Finding the biaxial strain in the (001) plane at which CsMn2P2 (I4/mmm) reaches a target strain normal to the plane

The aim is to find the biaxial strain in the (001) plane at which CsMn2P2 (I4/mmm) has a strain normal to the plane of −1.0 %, within 0.1 %. Each run is a PBEsol calculation in GPAW 26.7.0. No settings other than -1.6, -0.8, +0.8 and +1.6 % can be run.

A first calculation at +1.6 % yields −1.2 %. Because a crystal that is stretched in a plane usually gets thinner across it, a value that is too low calls for a move toward +0.8 %. That run gives −0.6 %. Result: no setting within tolerance. Best available is +1.6 % at −1.2 %. The target of −1.0 % falls between +0.8 % and +1.6 %, and a linear fit between them gives about +1.33 %.